Which share of Al replaced by Ge gives Al4CoCu2Ir (P4mm) a lattice parameter c of 11.848 Å, within 0.040 Å? Runs with MACE-MPA-0 in MACE 0.3.16 settle this. Calculations can only be run at the following settings: 0, 6.25, 12.5 and 25 %.

Starting at 0 %, the calculation gives 11.727 Å. Since the first run was already at an end of the range and came out too low, all remaining settings lie on one side. 12.5 % is next and gives 11.949 Å.

Linearly, the target would lie at about 6.8 %. The closest setting available is 6.25 %. It gives 11.770 Å. So no available setting reaches 11.848 Å within the tolerance: 6.25 % and 12.5 % are neighbours whose results lie on either side of it. We settle on 6.25 %, the closer of the two, with 11.770 Å. By linear interpolation the target corresponds to about 9.0 %.